A crystal with a surface energy of 1.013 J/m², within 0.040 J/m², is sought among 10 films that contain tin. One candidate at a time is calculated with SevenNet-0 in SevenNet. The table below gives the mean nearest-neighbour distance of each candidate. All values come from earlier calculations.

| candidate | crystal structure | film | mean nearest-neighbour distance (Å) |
|---|---|---|---|
| GeSn2Te2Se(010) | P2_1/m | 6.5 Å | 2.7828 |
| Tl2CdSnTe4(100) | I-42m | 4.3 Å | 3.0284 |
| Na2ZnSnO4(010) | C2/m | 6.3 Å | 2.0882 |
| Cu2AgAuSn2(100) | I4mm | 8.4 Å | 2.6766 |
| Hf3SnO8(001) | Immm | 10.2 Å | 2.0293 |
| Sr2HfSnO6(100) | I4/m | 11.4 Å | 2.1376 |
| GeSnO4(100) | Cmmm | 9.7 Å | 1.9279 |
| ScCoSn(110) | Fmmm | 4.6 Å | 2.5068 |
| MgNi2Sn(110) | Heusler | 8.6 Å | 2.5691 |
| Sn2SeS(100) | Pmn2_1 | 8.2 Å | 2.6334 |

We rely on a trend found in earlier results for films that contain tin. A larger mean nearest-neighbour distance there mostly comes with a lower surface energy. This trend informs which candidate to try.

The first calculation, for Na2ZnSnO4(010), gives 1.072 J/m². The result is above the target. A larger mean nearest-neighbour distance is chosen next: ScCoSn(110), with 2.5068 Å, which gives 0.987 J/m². The target is met by ScCoSn(110), at 0.987 J/m². In total, two runs were made.